**Matching a target surface energy within a set of films with (10-11) faces**

The goal is a surface energy of 1.125 J/m², within 0.050 J/m², among 11 films with (10-11) faces. The candidates are calculated one by one with EAM in LAMMPS. From previous calculations we already know the mean nearest-neighbour distance of each candidate. These values are listed here.

| candidate | crystal structure | film | mean nearest-neighbour distance (Å) |
|---|---|---|---|
| Ni3Au2(10-11) | R-3m | 4.7 Å | 2.479 |
| Zr(10-11) | hcp | 12.1 Å | 3.156 |
| AgAu(10-11) | R-3m | 7.5 Å | 2.771 |
| Re(10-11) | hcp | 10.5 Å | 2.707 |
| AlAg4(10-11) | R-3m | 10.0 Å | 2.803 |
| Ni2Pt(10-11) | P-3m1 | 4.3 Å | 2.465 |
| Pd2Pt3(10-11) | R-3m | 7.1 Å | 2.644 |
| NiCu4(10-11) | R-3m | 4.3 Å | 2.447 |
| AgAu4(10-11) | R-3m | 9.9 Å | 2.767 |
| Fe2Ni3(10-11) | R-3m | 6.4 Å | 2.420 |
| Cu3Pt2(10-11) | R-3m | 6.9 Å | 2.522 |

Earlier results for films with (10-11) faces show that those with a larger mean nearest-neighbour distance mostly have a lower surface energy, and this guides which candidate to try next.

1. For Ni2Pt(10-11), the first candidate, the calculation yields 2.410 J/m².
2. Because the result is too high, we choose AlAg4(10-11) next, whose mean nearest-neighbour distance of 2.803 Å is larger. Its value is 1.078 J/m².

This is the crystal we were looking for, so the search ends here, after two runs.